The volume per atom of TiTaCoRu (P4mm) as a function of biaxial strain in the (110) plane

For TiTaCoRu (P4mm), the volume per atom depends on the biaxial strain in the (110) plane. We look for the setting that gives 14.945 Å³, within 0.020 Å³, using PBE in VASP 6.6.1. Only a fixed set of settings can be run: 0, +1, +2 and +3 %.

At 0 %, the starting point, the value comes out as 14.653 Å³. Here the result is too low. Since stretching a crystal usually gives it more volume, we can tell where to look rather than guess. The next run uses +1 %, and it yields 14.809 Å³. From the last two points, a straight line predicts the target at roughly +1.9 %. At +2 %, the nearest available setting, we get 14.956 Å³. The result lies within the tolerance, so no further runs are needed.